Volume per atom of Ni4B3 (C2/c) as a function of biaxial strain in the (001) plane, and where it meets the target

For Ni4B3 (C2/c), the aim is to find the biaxial strain in the (001) plane at which the volume per atom becomes 8.399 Å³, within 0.020 Å³. This was done with PBE, using CP2K 2026.2. Keep in mind that we can run it at -2, -1, 0, +1 and +2 %, and at no other setting.

I started at 0 %, which gave 8.569 Å³. The value so far is too high. Since stretching a crystal usually gives it more volume, the next setting belongs on the side that corrects this, so I tried −2 %, which gives 8.387 Å³.

With 8.387 Å³ at −2 %, the target is met. In all, this took two runs. An interpolation between the runs suggests that exactly 8.399 Å³ would be reached near −1.87 %.